Adjusting the pressure to bring Co3Pt (Cu3Au type) to a target density

Co3Pt (Cu3Au type): which pressure gives a density of 13.381 g/cm³, to within 0.060 g/cm³? Calculations with EAM in LAMMPS should answer this. Possible settings for the runs: 0, 5, 10, 15 and 20 GPa only.

The first calculation, at 0 GPa, comes out at 13.016 g/cm³.

As the value is too low and pressure raises the density, the search moves to 10 GPa. This gives 13.639 g/cm³.

The last two runs, joined by a straight line, meet the target at roughly 5.9 GPa. Using 5 GPa, the nearest available, gives 13.339 g/cm³.

That meets the target of 13.381 g/cm³ within tolerance. No further runs needed.